At which strain along [001] under uniaxial stress does ZrHfSiGeO8 (I-4) have a volume per atom of 9.920 Å³, within 0.006 Å³? The calculations below, done with PBEsol in VASP, answer this. Runs are possible only at -2.4, -1.6, -0.8 and 0 %.

At 0 %, the first run gives 10.001 Å³. The value so far is too high. Since stretching a crystal usually gives it more volume, the next run was -1.6 %, which gave 9.919 Å³. That is close enough to 9.920 Å³, so no further runs are needed.